We search 10 crystals of four elements for a band gap of 1.5 eV within 0.1 eV, calculating each candidate separately with PBE in Quantum ESPRESSO 7.5.

The following table gives the known mean atomic mass for all candidates.

```
candidate	structure	mean atomic mass (u)
SrHfRu2Ge2	Pmn2_1	102.25
ScTaPb2O6	Pmm2	73.63
Hf2TiCN2	P-3m1	74.15
VAlSn2O8	I-4	36.94
Sc2AlGaN4	Pmm2	30.33
Mg2TiSiO6	R3	22.06
Zr3Ta2Nb2N7	R3m	65.67
Al2Ga2As3N	Pm	54.02
Al2GaBAs4	Pm	54.27
Ba2SrIrO6	Fm-3m	65.05
```

Earlier results for crystals of four elements show that those with a higher mean atomic mass mostly have a smaller band gap. This guides the choice among the candidates.

Ba2SrIrO6 comes first and gives a band gap of 0.0 eV. Too low, so we choose VAlSn2O8, whose mean atomic mass is lower at 36.94 u. Its result is 1.5 eV. This crystal reaches the target of 1.5 eV within the tolerance, and the search stops.